Which of the 14 films with (110) faces has an ionisation energy of 3.851 eV, to within 0.100 eV? Calculations with rSCAN in VASP 6.6.1 answer this, taking one candidate at a time. The atomic positions and cell shapes come from an earlier relaxation with PBEsol. For each candidate, the band gap is available from earlier calculations. The values are these:

```
candidate       crystal structure                     film  band gap (eV)
ZnSiAs2(110)                I-42d                    7.9 Å           0.73
GaAlN2(110)                P4/mmm                    6.2 Å           0.93
C(110)                    diamond         22.7 Å, H-capped           2.32
KHS(110)                   Pmc2_1                    4.1 Å           3.51
Pb5Te2Se3(110)               C2/m                    8.3 Å           1.17
ZrO2(110)                I4_1/amd                    7.1 Å           3.79
AgCl(110)               rock salt                    9.6 Å           1.36
Sc2Al5N7(110)                   –  11 Å, Sc at the surface           1.84
Al5Ga2N7(110)                   –  11 Å, Ga at the surface           2.85
ScInN2(110)                P4/mmm                    6.8 Å           0.18
AlN(110)                        –  11 Å, Al at the surface           3.06
AlAgSe2(110)                I-42d                   10.4 Å           2.06
V2Cd2O7(110)                 C2/m                   10.9 Å           2.97
TiPtGe(110)          half-Heusler                   12.5 Å           0.20
```

Rule from earlier results, limited to films with (110) faces: a larger band gap mostly goes with a higher ionisation energy. This rule guides the choice.

The first candidate is TiPtGe(110), with an ionisation energy of 4.466 eV.

The result exceeds the target. The next candidate has a smaller band gap: ScInN2(110) (0.18 eV), giving 3.912 eV.

This crystal is the one sought, and the search ends after two runs.